### The shear strain ε_xy that gives CdTe (zinc blende) a chosen band gap

This entry finds the shear strain ε_xy at which the band gap of CdTe (zinc blende) reaches 0.62 eV, within 0.01 eV. Calculations with PBEsol in the unnamed plane-wave code supply each value. Runs are possible at 0, +0.57, +0.86, +1.14, +1.43, +1.71 and +2 % only.

At 0 %, the first calculation gives 0.65 eV. The first result, from a setting at the end of the range, lies above the target. The remaining settings all lie on one side, and the search picks +0.57 % from them. This run returns 0.62 eV. The search stops at +0.57 %, which gives 0.62 eV and so meets the target. It needed two runs.